Among 8 films with (010) faces, we want one whose ionisation energy is 5.4 eV, within 0.1 eV. The ionisation energy is calculated for each candidate in turn, with LDA in GPAW. The crystal structures had been relaxed beforehand with HSE06.

Earlier calculations give the following band gap for each candidate.

```
candidate,crystal structure,film,band gap (eV)
InAlN2(010),Pna2_1,10.0 Å,1.32
AlGa2As2P(010),Imm2,17.8 Å,0.86
SrAgBiSe3(010),P2_1/m,8.4 Å,1.25
CaAl2O4(010),P2_1/m,9.4 Å,4.03
Ba2SrS3(010),Immm,9.3 Å,2.05
Ag2SnTe2Se(010),Cmc2_1,13.4 Å,0.24
BaMgF4(010),Cmc2_1,21.9 Å,6.42
Sc2TeS2(010),Immm,12.6 Å,1.03
```

For films with (010) faces, earlier results point to a trend: the band gap and the ionisation energy mostly rise together. So a larger band gap suggests a higher ionisation energy, and we pick accordingly.

Starting with Sc2TeS2(010), we get an ionisation energy of 5.7 eV.

Since the value is too high, we try Ag2SnTe2Se(010), which has a smaller band gap of 0.24 eV. Result: 5.1 eV.

From the last two runs, a linear estimate suggests a band gap near 0.64 eV. AlGa2As2P(010) is closest among the rest at 0.86 eV, and it comes out at 5.3 eV.

The search is done, since this crystal is the match. Total: three runs.